The target is a volume per atom of 11.561 Å³ for KTi2BiO6 (P4/mmm), with a tolerance of 0.030 Å³. The pressure is varied, and each setting is calculated with r2SCAN in VASP. Only the values 0, 2.5, 5 and 10 GPa can be sampled in the calculations.

The search begins at 0 GPa, which gives 11.851 Å³. The value is too high at this point. We moved to 5 GPa, since pressure lowers the volume per atom. The new value is 11.564 Å³. This meets the target of 11.561 Å³ within the tolerance. The search ends.